We look for a crystal with a volume per atom of 10.9 Å³, allowing 0.2 Å³, among 8 crystals of space group C2/c that contain oxygen. One candidate at a time is calculated with PBE in Quantum ESPRESSO 7.5. Each candidate's mean atomic mass is known from the start and appears in the following table.

| candidate | mean atomic mass (u) |
|---|---|
| NaGaSi2O6 | 24.49 |
| Zn3Sb2O8 | 43.67 |
| Zn3P2O8 | 29.70 |
| ScNbO4 | 33.64 |
| Na2LiAgO2 | 32.13 |
| Zn3As2O8 | 36.46 |
| Li2TiO3 | 18.29 |
| LiAuO2 | 58.98 |

Within crystals of space group C2/c that contain oxygen, the volume per atom has mostly been larger where the mean atomic mass is higher, according to earlier results. This rule, limited to crystals of space group C2/c that contain oxygen, steers the choice of candidates.

For Zn3P2O8, the first candidate, the calculated volume per atom is 13.7 Å³. The value is too high. A lower mean atomic mass should help, so Li2TiO3 (18.29 u) is next. Its result is 9.0 Å³. A straight line through the last two results puts the target at a mean atomic mass of about 22.90 u. Of the candidates left, NaGaSi2O6 comes nearest (24.49 u), and it gives 10.9 Å³. This crystal meets the target of 10.9 Å³, and the search stops after three runs.